# A crystal with a chosen mean nearest-neighbour distance among crystals of space group Imma that contain oxygen

Which of 13 crystals of space group Imma that contain oxygen has a mean nearest-neighbour distance of 2.0645 Å, within 0.0100 Å? Each candidate is calculated in turn. The calculations use PBE in VASP.

The mean atomic mass needs no calculation here. The known values are listed below.

```json
[
  {"candidate": "RuPbO3", "mean atomic mass (u)": 71.25},
  {"candidate": "SiO2", "mean atomic mass (u)": 20.03},
  {"candidate": "MgSnO2", "mean atomic mass (u)": 43.75},
  {"candidate": "Ca3SiO", "mean atomic mass (u)": 32.86},
  {"candidate": "MnFeCuO4", "mean atomic mass (u)": 34.05},
  {"candidate": "Mg2SnO4", "mean atomic mass (u)": 33.05},
  {"candidate": "LiNbFeO4", "mean atomic mass (u)": 31.38},
  {"candidate": "SrSnO3", "mean atomic mass (u)": 50.87},
  {"candidate": "MgZnSiO4", "mean atomic mass (u)": 25.97},
  {"candidate": "ScInCdO4", "mean atomic mass (u)": 48.03},
  {"candidate": "Cr2NiO4", "mean atomic mass (u)": 32.38},
  {"candidate": "SrRuO3", "mean atomic mass (u)": 47.34},
  {"candidate": "CsTeSeO6", "mean atomic mass (u)": 48.39}
]
```

The candidates are crystals of space group Imma that contain oxygen. For such crystals of space group Imma that contain oxygen, earlier results link a higher mean atomic mass with a larger mean nearest-neighbour distance in most cases. The choice relies on this link.

1. A first calculation for Cr2NiO4 gives 1.9723 Å.
2. That is too low. The next candidate has a higher mean atomic mass. It is MnFeCuO4, with a mean atomic mass of 34.05 u. It gives 1.9444 Å.
3. For MnFeCuO4, the value went the wrong way. The rule of thumb failed here. The mean atomic mass alone does not decide. The search continues. As the result falls short of the target, the search moves to a higher mean atomic mass. The next candidate, MgSnO2 (43.75 u), yields 2.0644 Å.

That is the crystal looked for. No further candidates are needed.